At which pressure does the density of Si2Ge3Sn3 (P3m1) reach 5.10 g/cm³, within 0.02 g/cm³? We answer this with GFN1-xTB calculations in tblite 0.8.0. The settings available for the runs are 0, 1.5, 3 and 6 GPa, and no others.

We start at 0 GPa and get 4.87 g/cm³. Because pressure raises the density and the current value is too low, the next setting to try is 1.5 GPa. This yields 5.00 g/cm³.

A linear estimate based on the last two runs gives 2.7 GPa. Next is 3 GPa, the closest available setting, with a result of 5.11 g/cm³. This meets the target of 5.10 g/cm³ within the tolerance. The search is complete.